The task is to find a crystal with a formation energy of -0.7963 eV/atom, within 0.1000 eV/atom, among 11 crystals that contain titanium. The formation energy of each candidate is computed separately with SevenNet-0 in SevenNet 0.13.0. The table lists the known mean atomic mass of every candidate.

```
candidate    structure  mean atomic mass (u)
ZrTi3O8           Immm                 30.23
Ti4CN3            R-3m                 30.69
Ti4Ni3PtGe4      P-43m                 71.10
Ba3ZrTi2O9        Cmm2                 49.53
Ti2Co5NiW2      P4/mmm                 81.68
CdTiO3             R-3                 41.65
Ti2SnPbS6       P4/mmm                 61.40
TiAu2           I4/mmm                147.27
Ti2N            rutile                 36.58
TiAlO3        P6_3/mmc                 24.57
ZrTiN2           P-6m2                 41.78
```

Earlier results for crystals that contain titanium show that those with a higher mean atomic mass mostly have a higher formation energy. This guides the choice of the next candidate. For TiAu2, the first candidate, the calculation gives -0.4572 eV/atom. The value exceeds the target, so the choice moves to a lower mean atomic mass. Ti2Co5NiW2 (81.68 u) gives -0.1360 eV/atom. This departs from the rule of thumb, since the result for Ti2Co5NiW2 moved away from the target. The mean atomic mass is not all that counts. The search continues. Next, Ti2SnPbS6, picked for its lower mean atomic mass of 61.40 u because the last value was too high. It returns -0.7972 eV/atom. The search therefore ends with this crystal.